### Setting the electron affinity of HgS (wurtzite) by thickness of a film with (10-10) faces

Which thickness of a film with (10-10) faces gives HgS (wurtzite) an electron affinity of 4.4 eV? A deviation of up to 0.1 eV is accepted. The electron affinity is calculated with PBE in GPAW 26.7.0 with local orbitals. The choice of setting is limited to 3.7, 7.4, 11 and 14.7 Å.

The first run, at 11 Å, gives 5.1 eV.
The value is too high, and one point gives no direction. A second run at 3.7 Å gives 4.4 eV.
This is within the tolerance. The search ends.